## Tuning the strain along [1-100] under uniaxial stress to reach a chosen density for HfPtSe2S2 (P3m1)

For HfPtSe2S2 (P3m1), the question was which strain along [1-100] under uniaxial stress would bring the density to 7.33 g/cm³, within 0.01 g/cm³. Runs with r2SCAN+D3(BJ) in VASP were made to settle it. Only -1, 0, +1 and +2 % were open to calculation, so the answer had to be chosen from among these values.

The first run, at 0 %, gave 7.39 g/cm³. Given a value that was too high, and given that stretching a crystal usually lowers its density, the search moved to +2 %. The calculation returned 7.33 g/cm³. This was within the tolerance of the target, and the search ended after two runs.